Selection among crystals of 5 elements by estimated Vickers hardness

The question is which of 10 crystals of 5 elements has an estimated Vickers hardness of 4.82 GPa, within 0.10 GPa. The estimated Vickers hardness is calculated for one candidate at a time with PET-OMat-S in UPET. The table below lists one value per candidate. That value is the volume per atom, taken from earlier calculations.

\begin{tabular}{lr}
\hline
candidate & volume per atom (Å³) \\
\hline
Al2Ga3Sb2As2P (Cm) & 25.5 \\
Al2GaIn3As3P3 (P31m) & 25.0 \\
Al4GaInB2P8 (Pm) & 18.9 \\
Al2Ga2Sb2AsP (Pm) & 26.1 \\
AlGaIn2Sb2As2 (Pmm2) & 29.8 \\
AlIn5SbAs4P (Pm) & 29.0 \\
AlGaIn2BSb5 (C2) & 29.8 \\
AlGa2InSb3As (Cm) & 29.9 \\
Al2Ga2SbAs2P (P2) & 24.5 \\
Al5Ga2InAs2P6 (P1) & 22.2 \\
\hline
\end{tabular}

Earlier results for crystals of 5 elements show a trend. Those with a larger volume per atom mostly have a lower estimated Vickers hardness. This guides the choice of candidate. Candidate one is AlIn5SbAs4P. The calculated value is 3.77 GPa. The result falls short. Next comes Al2Ga2Sb2AsP, with a smaller volume per atom of 26.1 Å³. The calculation gives 4.88 GPa. This is the crystal sought. The search stops after two runs.